The aim is to find, among 9 crystals of space group C2/m, one with a Debye temperature of 604.2 K, within 20.0 K. Candidates are calculated one by one with PET-MAD-S 1.6 in UPET.

Earlier calculations give the volume per atom of each candidate:

```
candidate	volume per atom (Å³)
Pb4TeSe2S	30.17
BaSrGa8	21.56
W2MoSi6	13.32
Ca3Zr2HfN6	13.12
Sc4InN5	11.56
Zr2Hf3N5	11.85
Ti2WMoC4	10.21
Sc4GaN5	10.95
Sc4AlN5	10.70
```

In earlier results for crystals of space group C2/m, the Debye temperature is mostly lower when the volume per atom is larger. This is used to choose the next candidate.

1. Starting with Ti2WMoC4 gives a Debye temperature of 634.0 K.
2. To bring the value down, Sc4GaN5 is taken next, with a larger volume per atom of 10.95 Å³. It gives 803.9 K.
3. Contrary to the rule of thumb, Sc4GaN5 is further from the target than the previous candidate. The volume per atom is not the only factor. Since the value is above the target, a candidate with a larger volume per atom follows: W2MoSi6, at 13.32 Å³. Result: 614.0 K.

The target value 604.2 K is met by this crystal, and the search stops.